The aim here is to find the pressure at which the density of AlBAs2 (P-4m2) equals 4.39 g/cm³ to within 0.01 g/cm³. The calculations use PBE as implemented in ABINIT. Calculations are available only at 0, 2, 4 and 6 GPa.

At 0 GPa, the starting point, the value is 4.21 g/cm³.

So far the value is too low. It is known that pressure raises the density. The next run accordingly used 4 GPa and obtained 4.39 g/cm³. This meets the target 4.39 g/cm³ within the tolerance, and no further run is needed.